The task is to find, among 15 crystals that contain selenium, one with an effective hole mass of 0.33 mₑ, to within 0.03 mₑ. Each candidate needs its own r2SCAN calculation in VASP 6.6.1.

We start from known values. The next table gives the band gap of each candidate from earlier work.

\begin{tabular}{lr}
\hline
candidate & band gap (eV) \\
\hline
Zn5SeS4 (I-4m2) & 2.44 \\
Zn2Hg2SeS3 (R3m) & 0.57 \\
MgPbSe2 (I4/mcm) & 0.34 \\
Zn3Cd6HgTe8Se2 (C2) & 0.93 \\
BiPSe4 (Cmcm) & 0.60 \\
Mg4As2Se (P-6m2) & 1.08 \\
Rb2Pt3Se4 (Fmmm) & 1.25 \\
K3SeF (Pm-3m) & 2.95 \\
BeAg2SnSe4 (I-4) & 0.85 \\
Ge4PbTe2Se3 (R3m) & 0.61 \\
Ga4Te5Se (P1) & 1.13 \\
AlCdCuHgSe4 (I-4) & 0.44 \\
Zn3HgTeSe3 (Cm) & 0.86 \\
GeSn3Se4 (Imma) & 0.57 \\
ZnCd3HgSe5 (Cc) & 0.74 \\
\hline
\end{tabular}

For crystals that contain selenium, previous calculations show that band gap and effective hole mass mostly rise together. A larger band gap thus points to a larger effective hole mass, and we choose accordingly.

The search begins with Ge4PbTe2Se3. The calculation yields an effective hole mass of 0.28 mₑ. The result lies below the target. You move to a larger band gap and pick ZnCd3HgSe5 (0.74 eV), which yields 0.19 mₑ. The result for ZnCd3HgSe5 moves away from the target, against the rule of thumb, so the band gap is not all that counts. The search continues. Since the value falls short of the target, Ga4Te5Se comes next, with a larger band gap of 1.13 eV. It gives 0.31 mₑ. That matches the target of 0.33 mₑ, and the search ends after three runs.